### Selecting from crystals that contain tungsten by formation energy

The aim is to find, among 11 crystals that contain tungsten, one with a formation energy of -1.75 eV/atom, within 0.08 eV/atom. Candidates are calculated one after another with PBE in VASP. The mean nearest-neighbour distance of each candidate is known from earlier calculations:

| candidate | structure | mean nearest-neighbour distance (Å) |
|---|---|---|
| NbW2C3 | Immm | 2.19 |
| WMoO6 | P4/nmm | 1.82 |
| RuW3 | P2/m | 2.71 |
| VWN | R3m | 2.07 |
| Ta3W3C4 | P3m1 | 2.17 |
| TaW4 | R-3m | 2.76 |
| W3TeO12 | Pmmm | 1.91 |
| WMoO6 | P2_1 | 1.79 |
| Zr2TiWSi4 | Pm | 2.54 |
| NbW2Mo2 | Cm | 2.74 |
| NbV2WO8 | Pmmm | 1.98 |

For crystals that contain tungsten, earlier results show that the formation energy is mostly higher where the mean nearest-neighbour distance is larger. This helps in choosing which candidate to try.

Zr2TiWSi4 is calculated first. The result is -0.63 eV/atom. The value lies above the target, so the next candidate needs a smaller mean nearest-neighbour distance. VWN, with 2.07 Å, gives -0.46 eV/atom. Contrary to the rule of thumb, VWN takes the value away from the target. So the mean nearest-neighbour distance does not settle everything. The search proceeds. Since the value is too high, WMoO6 (P4/nmm) is chosen next for its smaller mean nearest-neighbour distance, 1.82 Å. It gives -2.06 eV/atom. By a linear estimate from the last two results, the target lies near a mean nearest-neighbour distance of 1.87 Å. The closest candidate left is W3TeO12 (1.91 Å). It gives -1.79 eV/atom. That settles it: this is the crystal that was looked for.